# A set elastic constant C12 sought among crystals that contain platinum

Aim of this series: pick out, from 9 crystals that contain platinum, a crystal with an elastic constant C12 of 134 GPa within 2 GPa, calculating one candidate at a time with LDA in Quantum ESPRESSO 7.5. The table below records the formation energy of the candidates, taken from earlier calculations.

| candidate | structure | formation energy (eV/atom) |
|---|---|---|
| Ta2PtW | P4/mmm | -0.287 |
| HfPtGe | half-Heusler | -1.020 |
| CoPtSi | half-Heusler | -0.580 |
| PtIrSi | half-Heusler | -0.696 |
| PtRhSi | half-Heusler | -0.833 |
| ZrPtGe | half-Heusler | -1.050 |
| Ti2PtW | P4/mmm | -0.577 |
| ScPt | CsCl type | -1.234 |
| PtWMo2 | P4/mmm | -0.097 |

Among crystals that contain platinum, a higher formation energy had mostly gone with a higher elastic constant C12 in earlier results. The search was steered by this.

First candidate: HfPtGe. Its elastic constant C12 came out as 142 GPa. Above target, so the search went to ZrPtGe, whose formation energy of -1.050 eV/atom is lower. Result: 135 GPa. The value fell within the tolerance, so the search ended with this crystal.